Which of 13 films with (10-10) faces has a surface energy of 1.32 J/m², to within 0.10 J/m²? The surface energy is calculated with PET-OMat-S in UPET 0.3.1, one candidate at a time.

The following table lists the mean nearest-neighbour distance of the candidates, as found in earlier calculations.

<table>
<tr><th>candidate</th><th>crystal structure</th><th>film</th><th>mean nearest-neighbour distance (Å)</th></tr>
<tr><td>NiCuTe2(10-10)</td><td>P-3m1</td><td>7.2 Å</td><td>2.5833</td></tr>
<tr><td>MgTe(10-10)</td><td>NiAs type</td><td>11.0 Å</td><td>2.9405</td></tr>
<tr><td>Ta2NbN3(10-10)</td><td>P-62m</td><td>18.0 Å</td><td>2.0798</td></tr>
<tr><td>TiAl(10-10)</td><td>P-3m1</td><td>7.7 Å</td><td>2.7482</td></tr>
<tr><td>Zr2AlN(10-10)</td><td>P6_3/mmc</td><td>14.1 Å</td><td>2.4052</td></tr>
<tr><td>Au(10-10)</td><td>hcp</td><td>20.2 Å</td><td>2.8834</td></tr>
<tr><td>TaN(10-10)</td><td>P-62m</td><td>16.6 Å</td><td>2.0877</td></tr>
<tr><td>NbW2(10-10)</td><td>P-3m1</td><td>3.9 Å</td><td>2.5184</td></tr>
<tr><td>ZrN(10-10)</td><td>NiAs type</td><td>11.0 Å</td><td>2.2703</td></tr>
<tr><td>HfGaCo(10-10)</td><td>P-62m</td><td>17.9 Å</td><td>2.5397</td></tr>
<tr><td>TaCo2(10-10)</td><td>P6_3/mmc</td><td>8.3 Å</td><td>2.4460</td></tr>
<tr><td>NiRuSi(10-10)</td><td>P-62m</td><td>5.8 Å</td><td>2.3836</td></tr>
<tr><td>InN(10-10)</td><td>wurtzite</td><td>6.2 Å</td><td>2.0905</td></tr>
</table>

For films with (10-10) faces, earlier results indicate that the surface energy is mostly lower where the mean nearest-neighbour distance is larger. We let this steer the search.

Starting with Au(10-10), the calculation gives 0.64 J/m². The target has not been reached, and so the next choice is TiAl(10-10), with a smaller mean nearest-neighbour distance (2.7482 Å). This gives 1.38 J/m². The search is complete: TiAl(10-10) gives 1.38 J/m², found after two runs.